H2C7S6 (P-1): dependence of the minimum direct gap on pressure

The aim is to find the pressure at which the minimum direct gap of H2C7S6 (P-1) equals 0.71 eV to within 0.02 eV. Calculations were performed with r2SCAN+D3(BJ) in the unnamed code. The computed settings are restricted to 0, 2, 4 and 6 GPa.

At 0 GPa, the first calculation yields 1.20 eV. A value that is too high at the very end of the range leaves only the settings on one side to be tried, and the search accordingly moved to 4 GPa, where the result was 0.80 eV. Moving on in the same direction to 6 GPa gives 0.71 eV. This is within the tolerance, and the search ends after three runs.